The task was to find the biaxial strain in the (0001) plane that brought the mean nearest-neighbour distance of NbW2MoSe8 (P-6m2) to 2.539 Å, within 0.001 Å. Each run was a PBE+D3(BJ) calculation done in VASP. We could only run calculations at -4.5, -3, -1.5 and 0 %, so we limited the search to these settings.

We began with a run at 0 %, which gave 2.548 Å.

At this point the value was too high. We knew that stretching a crystal usually moves its atoms apart, so we chose -3 % as the next setting, on the side that this pointed to. It gave 2.531 Å.

From the last two points, a straight line gave about -1.6 % for the target. The nearest available setting was -1.5 %. It gave 2.539 Å.

This was within the tolerance, so the search stopped here.